## Films that contain cadmium with a given surface energy

Among 15 films that contain cadmium, one with a surface energy of 0.419 J/m² within 0.030 J/m² is sought. LDA calculations in CP2K treat one candidate at a time.

Known mean nearest-neighbour distance of the candidates, from earlier calculations:

| candidate | crystal structure | film | mean nearest-neighbour distance (Å) |
|---|---|---|---|
| CdSnTe2(11-20) | R-3m | 4.4 Å | 2.81 |
| Cd2TeSe(11-20) | P3m1 | 6.7 Å | 2.62 |
| Cd2SeS(110) | P4/mmm | 5.5 Å | 2.64 |
| Cd2HgTe2S(010) | Imm2 | 6.7 Å | 2.63 |
| CdO(001) | rock salt | 14.1 Å | 2.33 |
| CdGeAs2(110) | I-42d | 16.8 Å | 2.45 |
| CdZnS2(11-20) | R3m | 9.8 Å | 2.34 |
| Cd2HgTe2Se(11-20) | P3m1 | 6.7 Å | 2.68 |
| CdGeO3(11-20) | R-3c | 5.3 Å | 1.90 |
| Zn3Cd2Se2S3(11-20) | R3m | 7.9 Å | 2.33 |
| ZnCdSe2(11-20) | P3m1 | 6.2 Å | 2.43 |
| MgZn2CdO4(010) | Amm2 | 11.8 Å | 1.93 |
| CdAg(110) | CsCl type | 7.0 Å | 2.83 |
| CdCN2(10-10) | R-3m | 6.1 Å | 1.45 |
| ZnCd4Se2S3(100) | Imm2 | 8.2 Å | 2.42 |

Earlier results for films that contain cadmium show that those with a larger mean nearest-neighbour distance mostly have a lower surface energy. This trend guides the choice of candidates, and it applies only to films that contain cadmium.

1. The search begins with CdSnTe2(11-20), whose surface energy comes out at 0.278 J/m².
2. Too low: the search moves to a smaller mean nearest-neighbour distance, choosing Cd2SeS(110) (2.64 Å). The result is 0.383 J/m².
3. A linear estimate through the last two points gives a mean nearest-neighbour distance of about 2.58 Å, so Cd2TeSe(11-20), at 2.62 Å, is next. It yields 0.339 J/m².
4. Contrary to the rule of thumb, Cd2TeSe(11-20) moves the result away from the target, which shows that the mean nearest-neighbour distance is not the only factor. The search continues. The next candidate, ZnCdSe2(11-20), has a smaller mean nearest-neighbour distance of 2.43 Å and gives 0.421 J/m².

The search stops here, since this crystal meets the target. Total: four runs.